For ScAlN2 (P4/mmm), the band gap is to be brought to 1.707 eV, within 0.010 eV, by choice of biaxial strain in the (001) plane. Each run is a calculation with G0W0@PBE in ABINIT. The geometries come from an earlier relaxation with PBE. The calculations are restricted to the settings -2, -1, 0, +1 and +2 %.

First run: 0 %, result 1.755 eV. The value lies above the target. With only one run, the direction is unknown, so +2 % is tried next. It yields 1.832 eV.

Fitting a straight line to the last two runs gives roughly -1.2 %. The closest setting is -1 %, where the value is 1.706 eV. This meets the target 1.707 eV within the tolerance. The search ends, having taken three runs.